Which of 12 crystals of space group P-4m2 that contain oxygen has a formation energy of -3.1951 eV/atom, within 0.0800 eV/atom? The formation energy is calculated with PBEsol in SIESTA, one candidate at a time.

Each candidate's volume per atom, as found in earlier calculations, appears in the table below.

```
candidate     volume per atom (Å³)
ZrGeO4                       10.65
HfWSi4Sn2O16                 10.86
LaNbO4                       12.39
ScTaO4                       10.40
CaZnO2                       12.63
ZrTiO4                       10.43
ScNbO4                       10.44
MgCd3O4                      15.19
ZnCdO2                       13.83
MgZn3O4                      11.88
ZrNbO4                       10.72
MgHg3O4                      15.87
```

Among crystals of space group P-4m2 that contain oxygen, a larger volume per atom has mostly gone with a higher formation energy in earlier results, and the search uses this as a guide.

Starting with ZrGeO4, the result is -2.3980 eV/atom. The result is too high. A crystal with a smaller volume per atom follows, ZrTiO4 at 10.43 Å³, and gives -3.3003 eV/atom. Since the value lies below the target, ScNbO4 is chosen next for its larger volume per atom of 10.44 Å³. It yields -3.1544 eV/atom. The result lies within the tolerance, so this crystal is the one sought. The search took three runs.